This search looks for a crystal with an effective electron mass of 0.086 mₑ, within 0.020 mₑ, among 11 crystals of 6 elements. Each candidate is calculated separately with PBEsol as implemented in the unnamed code. For each candidate, the band gap from earlier calculations is given in the following table.

| candidate | band gap (eV) |
|---|---|
| CuAg2Se2C3SN3 (Cm) | 1.8 |
| Sc3Al3Ga3In2BN12 (P3) | 1.7 |
| Sc3Al3GaIn4BN12 (P3) | 1.3 |
| Li4TaNbVBiO12 (R3) | 1.6 |
| Al2GaInSb2AsP (Cm) | 0.6 |
| Sc3Al3Ga2In3BN12 (P3) | 1.3 |
| CsRbPb2IBr2Cl3 (Pmm2) | 1.6 |
| CuAg2SeC3S2N3 (Cm) | 1.9 |
| Li4MgZnSiGeO8 (Pm) | 3.8 |
| AlGa2InSb2AsP (Cm) | 0.4 |
| CsKAg4IBrCl4 (Pm) | 2.1 |

The selection relies on a trend seen in earlier results for crystals of 6 elements: a larger band gap mostly accompanies a larger effective electron mass.

For the first candidate, AlGa2InSb2AsP, the effective electron mass comes out as 0.042 mₑ. As the result lies below the target, Al2GaInSb2AsP is chosen next for its larger band gap of 0.6 eV. It yields 0.076 mₑ. This lies within the tolerance, which identifies this crystal as the one sought.